Al2AsP (Cm): lattice parameter b against share of Al replaced by Cd

Exercise: at which share of Al replaced by Cd does the lattice parameter b of Al2AsP (Cm) reach 3.909 Å, within 0.002 Å? We answer this with PBEsol calculations in VASP. Consider only 0, 5.56, 8.33 and 16.67 %, since runs at any other setting are not possible here.

The run at 16.67 % returns 3.900 Å. The first value is too low, and it was obtained at an end of the range. Only one direction is left. Setting 5.56 % gives 3.934 Å. The target is bracketed by 5.56 % and 16.67 %. At 8.33 %, inside this interval, the calculation gives 3.910 Å. The result is within the tolerance of the target value, so no further run is needed. The search took three runs. An interpolation between the calculated points places an exact 3.909 Å at roughly 9.16 %.